The task is to find, among 10 crystals of space group P3m1, one with a basal-plane lattice thermal conductivity at 300 K of 11.7 W/(m K) ± 2.0 W/(m K). Candidates are calculated one after another with PET-OMAD-S in UPET 0.3.1. Earlier calculations give the Debye temperature for every candidate, as the following table shows.

\begin{tabular}{lr}
\hline
candidate & elastic Debye temperature (K) \\
\hline
HgCdTe2 & 135 \\
Al2GaN3 & 759 \\
MgHgTe2 & 140 \\
ScAlInN3 & 676 \\
AlIn2P3 & 330 \\
Al2GaAs3 & 343 \\
MgCd2S3 & 238 \\
MgZn2S3 & 336 \\
Al2GaP3 & 465 \\
Al2GaSb3 & 263 \\
\hline
\end{tabular}

For crystals of space group P3m1, earlier results suggest that the Debye temperature and the basal-plane lattice thermal conductivity at 300 K mostly rise together. Candidates with a higher Debye temperature are therefore expected to have a higher basal-plane lattice thermal conductivity at 300 K.

Candidate 1 is Al2GaAs3, giving 36.4 W/(m K). The result lies above the target, which points to a lower Debye temperature. The next candidate is Al2GaSb3, with 263 K, and it gives 33.1 W/(m K). Because the last result exceeds the target, MgHgTe2 is taken next for its lower Debye temperature of 140 K. Its result is 1.3 W/(m K). The value is too low. We move to a higher Debye temperature and take MgCd2S3 (238 K), which gives 10.6 W/(m K). This crystal is the one that was looked for, so the search ends here.